Calculations (PBEsol, VASP) are used to find at which pressure the elastic constant C11 of SiGe (zinc blende) equals 139 GPa, to within 1 GPa. No settings other than 0, 1.5, 3, 4.5 and 6 GPa can be run.

Starting at 6 GPa, a value of 165 GPa is found.

4.5 GPa was chosen next, because the first run, made at one end of the range, had given a value that was too high and left settings on only one side. It gave 159 GPa.

A straight line through the last two runs reaches the target at about -0.5 GPa. The nearest available setting, 0 GPa, gives 139 GPa.

This falls within the tolerance, so no further settings were tried.